Problem: determine the strain along [001] under uniaxial stress that gives Al2Cu (I4/mcm) a volume per atom of 14.36 Å³ ± 0.02 Å³. Method: r2SCAN, as run in the unnamed plane-wave code. For this question, the available settings are -1.2, 0, +1.2 and +2.4 % only.

At −1.2 %, the starting point, the result is 14.30 Å³.

Result so far: too low. Physical basis for the next step: stretching a crystal usually gives it more volume. Next setting: 0 %, giving 14.40 Å³.

The target of 14.36 Å³ falls between the results of two adjacent settings, −1.2 % and 0 %. Both miss the tolerance. The nearer result belongs to 0 % and is 14.40 Å³. On a straight line between the two results, the target is reached at about −0.5 %.